**The ionisation energy of films with (11-20) faces and the search for a target value**

The question is which of 10 films with (11-20) faces reaches an ionisation energy of 7.285 eV, to within 0.050 eV. Each candidate is calculated in turn using RPBE in GPAW 26.7.0. Before these calculations, the structures were relaxed with a different method, PBE.

The band gap of each candidate is known from earlier calculations and is listed in the table below.

| candidate | crystal structure | film | band gap (eV) |
|---|---|---|---|
| Li2ClF(11-20) | P3m1 | 14.2 Å | 5.628 |
| SiSnC2(11-20) | P6_3mc | 6.7 Å | 0.572 |
| ZnBeSe2(11-20) | P3m1 | 5.8 Å | 2.895 |
| AlGaB2N4(11-20) | P3m1 | 5.8 Å | 2.074 |
| InCuSeS(11-20) | R3m | 8.0 Å | 0.355 |
| GaAlSb2(11-20) | P3m1 | 11.0 Å | 0.991 |
| Ga2PN(11-20) | P3m1 | 7.1 Å | 1.132 |
| AlIn2AsP2(11-20) | P3m1 | 8.3 Å | 1.486 |
| MgCd2Te3(11-20) | P3m1 | 7.0 Å | 1.855 |
| GaCuPCl(11-20) | R3m | 7.7 Å | 1.872 |

Earlier results for films with (11-20) faces show that those with a larger band gap mostly have a higher ionisation energy. This was used to guide the choice of the next candidate.

The first calculation, for SiSnC2(11-20), gives 4.739 eV. The value lies below the target. The next candidate, Li2ClF(11-20), has a larger band gap of 5.628 eV and gives 7.290 eV. This crystal is therefore the one the search was looking for.